# Picking one of the crystals of space group R-3m by its volume per atom

Which of 9 crystals of space group R-3m has a volume per atom of 31.626 Å³, give or take 0.900 Å³? To answer this, we calculate the volume per atom of one candidate after another, using r2SCAN in VASP.

We can use the mean atomic mass, which is already known for all candidates, and which the table below lists.

```
candidate	mean atomic mass (u)
TiTaC2	63.21
Ni3Pb2Se2	106.92
Zr2Nb2CN3	52.79
Zr3Hf2CN4	69.87
Al8C5	21.22
Co4Cu3PtO8	46.84
NaSbTe2	99.99
Pb2TeSe	155.24
HfVO4	48.90
```

The choice of candidates is guided by earlier results for crystals of space group R-3m, in which a higher mean atomic mass mostly comes with a larger volume per atom.

1. We start with HfVO4, whose volume per atom comes out as 9.719 Å³.
2. Because the value is below the target, we look for a higher mean atomic mass and take Pb2TeSe (155.24 u). Its result is 32.079 Å³.

The search among the crystals is complete, since this one meets the target of 31.626 Å³.